## Adjusting the pressure to reach a wanted density of states near the Fermi level in VGa3 (Pm-3n)

The density of states near the Fermi level of VGa3 (Pm-3n) depends on the pressure. We look for the pressure at which it equals 0.788 states/eV per atom, within 0.010 states/eV per atom. All runs use PBE in ABINIT 10.8.3. All crystal structures had been optimized with PBEsol before the calculations. The allowed settings are 0, 10, 15 and 20 GPa, and no others.

The first run is at 0 GPa. It gives 1.054 states/eV per atom. The first setting lies at the end of the range. Its value is too high. So the search continues on the one side that is left, with 15 GPa. This gives 0.810 states/eV per atom. We keep going in the same direction, to 20 GPa. The value there is 0.781 states/eV per atom. That is close enough to 0.788 states/eV per atom. No further run is needed. A finer estimate by interpolation puts exactly 0.788 states/eV per atom at about 18.79 GPa.